### Finding the biaxial strain in the (0001) plane at which CoNi2Si6 (P-3m1) reaches a target volume per atom

At which biaxial strain in the (0001) plane does the volume per atom of CoNi2Si6 (P-3m1) come to 12.32 Å³, within 0.04 Å³? This was determined from PBE calculations in VASP 6.6.1. Only the settings -4.5, -3, -1.5 and 0 % are accessible in the present set of runs.

The first run, at 0 %, gives 13.10 Å³. At this stage the result was too high. It is known that stretching a crystal usually gives it more volume, so -1.5 % was chosen next, giving 12.83 Å³. The linear estimate from the last two runs is about -4.3 %. Choosing the nearest setting, -4.5 %, gives 12.33 Å³. This lies within the tolerance, and the search for 12.32 Å³ ended after three runs.